# Search for the share of Bi replaced by Sb that gives AlBiO3 (R3c) the wanted lattice parameter c

Using the unnamed code with PBEsol, a series of runs for AlBiO3 (R3c) was made to locate the share of Bi replaced by Sb that gives a lattice parameter c of 13.3022 Å to within 0.0030 Å. At 0, 7.14, 12.5 and 25 %, and at no other setting, runs could be performed.

The first run, at 25 %, gives 13.3305 Å. The first run was made at one end of the available range, and its result was too high. Only settings on one side of it therefore remain, and the next run uses 12.5 %, which gives 13.3017 Å. This lies within the tolerance, so the search ends here. Exactly 13.3022 Å would correspond to about 12.72 %, as interpolation between the runs shows.